Which of the crystals that contain zinc has the wanted density

The task: among 8 crystals that contain zinc, find one with a density of 6.80 g/cm³, within 0.10 g/cm³. Each candidate is calculated in turn with MACE-MPA-0 in MACE.

We already have the mean atomic mass for all candidates:

| candidate | structure | mean atomic mass (u) |
|---|---|---|
| CaZn2As2 | P-3m1 | 64 |
| MgZr2ZnO6 | R3 | 37 |
| ZnHgS2 | R3m | 83 |
| ZnCr4FeS8 | F-43m | 42 |
| ScZn2Ru | Heusler | 69 |
| Zn6Sb3As | R-3m | 83 |
| Zn3In | Pmm2 | 78 |
| Zn2AgAu | P4/mmm | 109 |

We can use a trend here. Earlier results for crystals that contain zinc show that the density is mostly higher where the mean atomic mass is higher. This points to the next candidate.

For ZnCr4FeS8, the first candidate, the calculation gives 3.88 g/cm³. Below target, so the search turns to a higher mean atomic mass. Zn3In has 78 u and gives 6.86 g/cm³. Close enough. This is the crystal with a result near 6.80 g/cm³, and no more candidates are needed.